For ZrHf3O8 (I-42m), we want the biaxial strain in the (100) plane at which its volume per atom equals 10.622 Å³ within 0.040 Å³. Runs with PBEsol in CP2K settle this. The settings available for the runs were -1.5, 0, +1.5 and +3 %, and no others.

The search begins at 0 %, with a result of 10.887 Å³. The value so far is too high. Since stretching a crystal usually gives it more volume, the next setting should lie on the side that corrects this, so we try -1.5 %, which gives 10.626 Å³. The result is within the tolerance, so the search is complete after two runs in total.